Among 12 crystals of four elements, a crystal is sought with a mean nearest-neighbour distance of 1.87 Å, within a tolerance of 0.03 Å. The mean nearest-neighbour distance of each candidate is calculated in turn with PBEsol, using VASP. For each candidate, the mean atomic mass is already available and is listed below.

```
candidate,mean atomic mass (u)
ZrNi2PtSi4 (Pm),64.5
Cd2Hg3Te4Se (C2),141.6
Mg2ZnHgSe4 (Cm),78.8
InCuTeS (Cc),84.5
Co4Cu3PtO8 (R-3m),46.8
Al2In3AsP4 (R3m),59.7
Zr2Mo2C3N (R-3m),53.0
LiNi2Ag3H4 (Amm2),45.2
KNaAl2Te4 (I422),78.3
YNi2GeB2 (I4/mmm),50.1
Mn2Fe2Ni11Pd (Amm2),60.9
Sc2TeSeO (R3m),62.5
```

Among crystals of four elements, a higher mean atomic mass has in earlier results mostly gone together with a larger mean nearest-neighbour distance. The search draws on this tendency.

The search begins with YNi2GeB2, whose mean nearest-neighbour distance is calculated to be 2.15 Å.

The result lies above the target. A candidate with a lower mean atomic mass is therefore selected, namely LiNi2Ag3H4, at 45.2 u, and its calculation yields 1.78 Å.

Since the value falls short of the target, the next candidate should have a higher mean atomic mass. The choice falls on Co4Cu3PtO8 (46.8 u), which gives 1.88 Å.

This identifies the crystal sought, and the search concludes after three runs.